Among 12 crystals of space group P3m1, we look for an effective electron mass of 0.201 mₑ, within 0.030 mₑ. Calculations with PBEsol in FLEUR test the candidates one after another. Each candidate has a known band gap. These values come from earlier calculations and are listed below.

\begin{tabular}{lr}
\hline
candidate & band gap (eV) \\
\hline
AlGaAsP & 1.092 \\
LaLuO3 & 4.013 \\
MgBeO2 & 4.502 \\
ZnBeS2 & 2.945 \\
YGaO3 & 1.380 \\
Al3As2P & 1.267 \\
YInO3 & 1.995 \\
MgCdTe2 & 1.279 \\
CsHfTlF6 & 5.849 \\
Mg2HgSeS2 & 0.636 \\
LuYO3 & 4.173 \\
MgCdSeS & 1.623 \\
\hline
\end{tabular}

We can use a trend here. Earlier results for crystals of space group P3m1 show that the effective electron mass is mostly larger where the band gap is larger. This points to the next candidate.

First up: ZnBeS2, with an effective electron mass of 0.462 mₑ.

That is too high. So a crystal with a smaller band gap comes next: MgCdSeS, whose band gap is 1.623 eV. It gives 0.161 mₑ.

The linear estimate is a band gap of about 1.799 eV. Nearest among the rest is YInO3, with 1.995 eV. Its result is 0.301 mₑ.

The search ends here without a match. From the results so far and the rule behind the search, the wanted crystal should have a band gap between 1.623 eV and 1.995 eV. None of the untried candidates falls in that range. The closest result came from MgCdSeS, at 0.161 mₑ.